**Crystals of two elements: screening by electronic permittivity**

This entry searches 11 crystals of two elements for an electronic permittivity of 2.1, allowing a deviation of 0.2. Each candidate is calculated separately with PBEsol in VASP. Earlier calculations provide the minimum direct gap for every candidate. These values are given in the following table.

| candidate | structure | minimum direct gap (eV) |
|---|---|---|
| RbCl | CsCl type | 5.0 |
| ZrO2 | rutile | 3.6 |
| BSb | zinc blende | 2.6 |
| SnF2 | rutile | 2.6 |
| MgS | rock salt | 3.7 |
| CsCl | zinc blende | 4.8 |
| Ba2S3 | I4_1md | 1.5 |
| YCl3 | P6_3/m | 4.0 |
| Ge3N4 | Fd-3m | 2.1 |
| BaO2 | Cmcm | 2.7 |
| LiN3 | R-3m | 4.1 |

Within crystals of two elements, earlier calculations show that a lower electronic permittivity mostly accompanies a larger minimum direct gap. Candidates are chosen with this in mind.

1. Ge3N4 is calculated first and gives 6.9.
2. As the result exceeds the target, the next candidate should have a larger minimum direct gap. YCl3, with 4.0 eV, gives 4.0.
3. Being too high, this result points to a crystal with a larger minimum direct gap. The choice falls on CsCl (4.8 eV), which yields 2.0.

Since this result is within the tolerance, the crystal in question is the one looked for.